# The density of WO3 (ReO3 type) as a function of biaxial strain in the (110) plane

At what biaxial strain in the (110) plane does WO3 (ReO3 type) attain a density of 6.73 g/cm³, to within 0.01 g/cm³? Calculations with PBE+rVV10L in VASP are used to answer this. Within this study, a crystal can be evaluated at -0.8, 0, +0.8 and +1.6 % only.

The first run, at 0 %, gives 6.86 g/cm³. The result up to this point is too high. Given that stretching a crystal usually lowers its density, the setting +1.6 % is examined next. It gives 6.73 g/cm³. This value satisfies the tolerance, and the search therefore ends.